# Elastic constant C33 across crystals that contain germanium: locating a wanted value

We look for a crystal among 11 crystals that contain germanium with an elastic constant C33 of 159 GPa, to within 8 GPa. Each candidate is calculated separately, using PET-OMAD-S in UPET. Earlier calculations give the volume per atom of each candidate, listed in the table below.

| candidate | volume per atom (Å³) |
|---|---|
| CaGe2Sn (P4/mmm) | 21.577 |
| Ta3Nb3Ge2 (R32) | 16.691 |
| Mg2HfGeSe6 (R3) | 22.985 |
| Zn4Si3GeN8 (P-4) | 10.496 |
| TaNb2WGe4 (R3m) | 17.339 |
| PdPt3SiGe3 (I4mm) | 15.341 |
| HfGeSnC (R3m) | 19.183 |
| Ge3SnSe2S6 (R-3m) | 20.526 |
| Ge7Pb3 (R3m) | 28.075 |
| Mg2GePBr3 (P4/mmm) | 22.852 |
| GeSnTeSe (R3m) | 26.312 |

For crystals that contain germanium, earlier results suggest that the elastic constant C33 is mostly lower when the volume per atom is larger. The choice of candidates follows this trend.

Our first calculation, for Ge3SnSe2S6, gives an elastic constant C33 of 101 GPa.

The target lies above this result, so the search continues with TaNb2WGe4, which has a smaller volume per atom of 17.339 Å³. It yields 158 GPa.

TaNb2WGe4 meets the target with 158 GPa, after two runs.